Calculations at the vdW-DF3-opt2 level with Quantum ESPRESSO were used to find the strain along [111] under uniaxial stress for which the transverse strain of SrGe2PbO6 (Fm-3m) equals 0.269 % to within 0.030 %. Runs can be performed only at the settings -1.5, -0.75, +0.75 and +1.5 %, and no intermediate values are accessible.

A value of -0.124 % resulted from the initial run at +0.75 %.

The value obtained so far was too low. Since a crystal that is stretched in one direction usually shrinks across it, the search moved to -1.5 %, which gave 0.269 %.

Agreement within the tolerance was thereby reached after two runs, and the search was ended.